The aim is to find the biaxial strain in the (001) plane at which the volume per atom of BaHgPb (C2/m) reaches 36.4 Å³, within 0.1 Å³. Calculations with SevenNet-0 in SevenNet are used to answer this. The choice is limited to 0, +1.5, +3 and +4.5 %, because runs were possible only at these settings.

Starting at 0 % gives a value of 34.9 Å³.
Up to this point the value was too low. It is known that stretching a crystal usually gives it more volume, so the search moved to +3 % and obtained 36.0 Å³.
A straight line through the last two runs reaches the target at about +4.1 %. The nearest available setting is +4.5 %, which gives 36.6 Å³.
Both +3 % and +4.5 % miss the target of 36.4 Å³, one from above and one from below, and no setting lies between them. The closer one is +4.5 %, which gave 36.6 Å³. Drawing a straight line between the two results gives about +4.0 % for the target.